# Progress on finding the pressure that gives HfSnSe4 (P-3m1) the wanted lattice parameter c

The question for this part of the work was at what pressure the lattice parameter c of HfSnSe4 (P-3m1) comes to 11.568 Å, within 0.030 Å. We answered it with LDA calculations in VASP. Our runs are restricted to 0, 1.5, 3 and 6 GPa, which means any answer must come from among these points.

The first run, at 0 GPa, gave 12.005 Å.
The value obtained so far was too high, and since pressure usually shortens the lattice parameters, the search moved to 1.5 GPa, which gave 11.651 Å.
Because the last step was too short, we took the next one further in the same direction, to 3 GPa, and obtained 11.478 Å.
The settings 1.5 GPa and 3 GPa are neighbours, and the target of 11.568 Å lies between their results, yet both miss it by more than the tolerance allows. The closest result came from 1.5 GPa, at 11.651 Å, and a linear interpolation suggests the target would be reached at about 2.2 GPa.